For C (diamond), find the pressure that gives a Poisson's ratio of 0.0861, within 0.0005. Method PBEsol, program Quantum ESPRESSO. Choice of setting is restricted to 0, 2, 4, 6 and 8 GPa.

The first setting, 0 GPa, gives 0.0787. Value too low at the extreme setting of the first run. That leaves settings on one side only. Next: 2 GPa, giving 0.0812. The last two points, joined by a straight line, give about 5.9 GPa. Closest available is 6 GPa, giving 0.0861. This is within tolerance, and the search ends after three runs.